Which of 12 crystals that contain lanthanum has a density of states near the Fermi level of 1.10 states/eV per atom, within 0.02 states/eV per atom? Candidates are calculated one at a time with WC in Quantum ESPRESSO 7.5. All calculations use structures relaxed earlier with PBEsol. The mean atomic mass of each candidate is already known:

| candidate | structure | mean atomic mass (u) |
|---|---|---|
| LaTi2SbO6 | Cm | 45 |
| SrLaBi | Imm2 | 145 |
| LaFe2RuO6 | R3 | 45 |
| NaLaTa2O6 | Fm-3m | 62 |
| La2GaNi2As | Imm2 | 90 |
| LaTi2BiO6 | Cm | 54 |
| La2TiGaO6 | P4/mmm | 49 |
| LaMnO3 | cubic perovskite | 48 |
| LaHg2 | P6/mmm | 180 |
| LaRu2BiO6 | R32 | 65 |
| La2AlRuO6 | I4/m | 50 |
| LaNiO3 | cubic perovskite | 49 |

The choice is guided by earlier results for crystals that contain lanthanum: a higher mean atomic mass there mostly comes with a higher density of states near the Fermi level.

The search starts with NaLaTa2O6, whose density of states near the Fermi level comes out as 0.28 states/eV per atom. The result lies below the target, so the search moves to a higher mean atomic mass. SrLaBi, at 145 u, gives 1.11 states/eV per atom. With this crystal the target 1.10 states/eV per atom is met, and the search ends after two runs.